## Finding the strain along [100] under uniaxial stress that gives Al3Cu (C2/m) the wanted volume per atom

We look for the strain along [100] under uniaxial stress that gives Al3Cu (C2/m) a volume per atom of 14.197 Å³, within 0.010 Å³, using EAM calculations in LAMMPS. Runs can only be set up at the following settings: -1.2, 0, +1.2 and +2.4 %.

The first run, at 0 %, gives 14.053 Å³. So far the result is too low, and it is known that stretching a crystal usually gives it more volume. The search therefore continues with +2.4 % and obtains 14.199 Å³.

At +2.4 %, with 14.199 Å³, the target of 14.197 Å³ is met. The search took two runs. If one interpolates between the runs, 14.197 Å³ itself falls at about +2.37 %.